The question here is which of 11 crystals of space group P4/mmm that contain selenium has a maximum zone-centre phonon frequency without LO shift of 137.82 cm⁻¹, within 7.00 cm⁻¹. The maximum zone-centre phonon frequency without LO shift is calculated one candidate at a time with r2SCAN in the unnamed code. The table below lists the known mean atomic mass for each of the candidates.

```
candidate,mean atomic mass (u)
In2TeSe,109.05
GaInSe2,85.62
CdGeSe2,85.75
CaPd5Se,93.02
Pb2SeS,131.36
GaAgTeSe,96.04
GaCuTeSe,84.96
Sr6SeCN2,64.47
Ge2SeS,64.07
Mg5ZnSe6,55.06
Sn2SeS,87.11
```

Among crystals of space group P4/mmm that contain selenium, the maximum zone-centre phonon frequency without LO shift has mostly been found to decrease as the mean atomic mass becomes higher in earlier results, so this helped decide which candidate to try next. Mg5ZnSe6 is calculated first, with a result of 280.80 cm⁻¹. Since the result is above the target, a crystal with a higher mean atomic mass is chosen next. This is GaCuTeSe, whose mean atomic mass is 84.96 u, and it gives 177.98 cm⁻¹. A straight line through the two latest results points to a mean atomic mass near 96.64 u. The remaining candidate closest to this is GaAgTeSe (96.04 u). The calculation yields 159.87 cm⁻¹. A linear estimate points to a mean atomic mass of about 109.53 u. Among the remaining crystals, In2TeSe is closest (109.05 u). For it, 134.74 cm⁻¹ is found. Since this lies within the tolerance, this crystal is the one being searched for.